Finding the strain along [11-20] under uniaxial stress that gives MgSnO3 (R32) the wanted density

I wanted to find the strain along [11-20] under uniaxial stress at which MgSnO3 (R32) had a density of 5.575 g/cm³, to within 0.006 g/cm³, and ran rigid-ion Morse calculations in LAMMPS 22 Jul 2025 to find it. The calculations could only be run at -2.4, -1.2, 0, +1.2 and +2.4 %.

The starting point was 0 %, and the run there gave 5.586 g/cm³.

Since stretching a crystal usually lowers its density and the current value was too high, the next run went to +2.4 %. That run gave 5.527 g/cm³.

Since the target fell between the values at 0 % and +2.4 %, I tried +1.2 %, which lies in between. That gave 5.557 g/cm³.

The search ended without a match. 5.575 g/cm³ lay between the results for the neighbouring settings 0 % and +1.2 %, yet both missed it by more than the tolerance. I reported 0 %, which gave 5.586 g/cm³, as the closest. Linear interpolation between the two put the target at roughly +0.5 %.